## Finding a crystal with a target mean nearest-neighbour distance among crystals that contain tellurium

This section identifies a crystal among 11 crystals that contain tellurium whose mean nearest-neighbour distance equals 2.563 Å within 0.040 Å. Each candidate is calculated in turn with rSCAN in GPAW.

The candidates and their known mean atomic mass are as follows.

| candidate | structure | mean atomic mass (u) |
|---|---|---|
| Zn3Te2Se | P3m1 | 88.4 |
| TaCu3Te4 | P-43m | 110.2 |
| BaTe | rock salt | 132.5 |
| Be2TeS | P-4m2 | 44.4 |
| Hg3TeSeS | P3m1 | 140.1 |
| GaCuTe2 | I-42d | 97.1 |
| YTlTe2 | I4/mcm | 137.1 |
| Ba2MgTeO6 | Fm-3m | 52.3 |
| HgCdTe2 | P-4m2 | 142.1 |
| Li2Te | antifluorite | 47.2 |
| SrAg2Te2 | P-3m1 | 111.7 |

The choice follows a trend from earlier results: among crystals that contain tellurium, a higher mean atomic mass mostly comes with a larger mean nearest-neighbour distance.

1. The search begins with Ba2MgTeO6, which yields 2.138 Å.
2. The value falls short of the target. We therefore choose GaCuTe2, whose mean atomic mass is higher at 97.1 u, and obtain 2.588 Å.

This crystal fulfils the criterion, which concludes the search.